### Finding the biaxial strain in the (001) plane that gives AlGaInN3 (Cm) the wanted minimum direct gap

I looked for the biaxial strain in the (001) plane that brings the minimum direct gap of AlGaInN3 (Cm) to 1.10 eV, within 0.01 eV, using PBEsol in Quantum ESPRESSO 7.5. The calculations can only be done at -1.5, 0, +1.5 and +3 %. Any answer has to come from that set.

At 0 %, the first calculation comes out at 1.15 eV.

That's too high, and from one run there's no telling which way to go, so the second run is at +1.5 %. It gives 1.11 eV.

This one is inside the tolerance, which ends the search.